Here the target is a minimum direct gap of 1.8 eV, within 0.1 eV. There are 9 crystals that contain germanium to choose from. We work through them one at a time with PBE in CP2K.

Earlier calculations give the mean nearest-neighbour distance of each candidate. They are listed below.

```
candidate,structure,mean nearest-neighbour distance (Å)
Ca6SiGeO2,Imm2,2.5262
HfSiGeSe6,P2,2.3653
HfZn2GeO6,R3,1.9615
Y2SiGeO7,Cm,1.7959
YTaGe2O8,I-4m2,1.8417
Ge4SN4O,Cm,1.8706
TiGe2SnO6,Amm2,1.9276
YGeSbS4,I-4m2,2.7299
WGeO4,P2/c,1.8637
```

We use a rule from earlier results for crystals that contain germanium. A larger mean nearest-neighbour distance usually comes with a smaller minimum direct gap. This guides the choice.

1. Our first choice is Ca6SiGeO2. The calculation gives 0.2 eV.
2. Too low. The next candidate should have a smaller mean nearest-neighbour distance. We take TiGe2SnO6 (1.9276 Å), which gives 1.7 eV.

That is the crystal we wanted. It took two runs.